Lattice parameter c of Ta2MoO8 (Cmm2) as a function of pressure

At which pressure does the lattice parameter c of Ta2MoO8 (Cmm2) reach 3.86 Å, within 0.01 Å? This is determined by calculations with r2SCAN in VASP. No settings other than 0, 5, 10 and 15 GPa were considered in the calculations.

A first run is made at 0 GPa. It gives 3.90 Å.

The next run used 10 GPa, which gave 3.84 Å. This setting was chosen on the side indicated by physics, since pressure usually shortens the lattice parameters and the preceding value was too high.

A linear estimate through the last two results gives about 6.7 GPa. The closest available setting, 5 GPa, is used next and yields 3.86 Å.

The deviation from the target is within the tolerance. The search was therefore closed.

The runs are summarized in the following table in the order in which they were made.

| pressure (GPa) | c (Å) |
|---|---|
| 0 | 3.90 |
| 10 | 3.84 |
| 5 | 3.86 |